### Which of the crystals that contain nitrogen has the wanted elastic constant C33

Which of 12 crystals that contain nitrogen has an elastic constant C33 of 344.5 GPa, within 20.0 GPa? The elastic constant C33 is calculated with PET-OMat-S in UPET, one candidate at a time.

For each candidate, the volume per atom is known from earlier calculations. The table shows these values.

```
candidate          volume per atom (Å³)
In8AsN7 (R3)                     16.191
Ta2Nb2CN2 (I-4m2)                12.261
ZnGeN2 (R3m)                     11.949
Mg2ZnN2 (I4/mmm)                 12.207
Ca6AsPN2 (P4/mmm)                21.375
RbScCuN2 (P-4m2)                 19.058
Al2InN3 (P-3m1)                   9.926
Hf2RuN3 (I4/mmm)                 11.245
W3MoN4 (P3m1)                    11.902
B4As2PN (P-42m)                  11.235
TaMo2CN2 (P3m1)                  10.550
Zr2TiMoN4 (P3m1)                 11.212
```

Earlier results for crystals that contain nitrogen show that a larger volume per atom mostly goes with a lower elastic constant C33. This guides the choice among these candidates.

First comes Al2InN3. The calculated elastic constant C33 is 471.8 GPa. Too high. Next comes Mg2ZnN2, whose volume per atom is larger at 12.207 Å³. Its result is 334.8 GPa. This crystal meets the target. No further candidates are needed.